**The volume per atom of CsYO2 (P6_3/mmc) as a function of pressure**

The search concerns CsYO2 (P6_3/mmc) and asks which pressure brings its volume per atom to 17.764 Å³, within 0.060 Å³. The answer is obtained from SevenNet-l3i5 calculations in SevenNet. Calculations are available only at 0, 1.5, 3, 4.5 and 6 GPa.

Starting at 0 GPa, the calculation gives 18.957 Å³. The value obtained so far is too high. Since pressure lowers the volume per atom, the next setting is 3 GPa, which gives 18.299 Å³. On a linear estimate from the last two points, the target would be met at about 5.4 GPa. A run at 6 GPa, the nearest setting available, gives 17.752 Å³. The result meets the target of 17.764 Å³ within the tolerance, so the search stops after three runs.